## Selection of indium-doped crystals with a given maximum gap near the Fermi level

The aim is to find, among 14 indium-doped crystals, one with a maximum gap near the Fermi level of 1.09 eV within 0.06 eV. Candidates are calculated one after the other with LDA in CP2K.

The table below lists the change in volume per atom of each candidate from earlier calculations.

\begin{tabular}{lrrr}
\hline
candidate & crystal structure & defect & change in volume (\%) \\
\hline
Zn2Si2As3P & C2 & In-doped, cell of 48 atoms & 1.317 \\
Y2CdS4 & spinel & In-doped, cell of 28 atoms & 0.081 \\
Al2Ga3As2P3 & R3m & In-doped, cell of 30 atoms & 1.538 \\
TiO2 & P4\_2/mnm & In-doped, +1.2\% biaxial strain in the (001) plane, cell of 24 atoms & 2.096 \\
SiGeO4 & I-4 & In-doped, +2.25\% biaxial strain in the (001) plane, cell of 24 atoms & 3.298 \\
Si4SnC5 & P3m1 & In-doped, cell of 40 atoms & -0.038 \\
MgSnAsP & I2\_12\_12\_1 & In-doped, cell of 32 atoms & 0.148 \\
ZnGeP2 & I-42d & In-doped, cell of 40 atoms & 1.417 \\
Al2CdS4 & spinel & In-doped, cell of 28 atoms & 2.208 \\
AlGaAsP & Pmm2 & In-doped, cell of 32 atoms & 1.347 \\
GaAs & zinc blende & In-doped, cell of 54 atoms & 0.855 \\
MgCdS2 & R-3m & In-doped, cell of 28 atoms & 0.583 \\
Pb2SeS & R-3m & In-doped, cell of 28 atoms & -0.972 \\
SiS2 & CdI2 type & In-doped, cell of 27 atoms & 3.495 \\
\hline
\end{tabular}

Earlier results for indium-doped crystals show that those with a larger change in volume per atom mostly have a larger maximum gap near the Fermi level. This trend guides the choice of candidates.

1. The search begins with In-doped TiO2. Its maximum gap near the Fermi level is 1.88 eV.
2. This lies above the target. With its smaller change in volume per atom of 0.855 %, In-doped GaAs is calculated next and gives 0.36 eV.
3. A linear estimate from the last two results places the target near a change in volume per atom of 1.451 %. The closest remaining candidate is In-doped ZnGeP2, at 1.417 %, with 1.10 eV.

This crystal meets the target of 1.09 eV within the tolerance, and the search stops.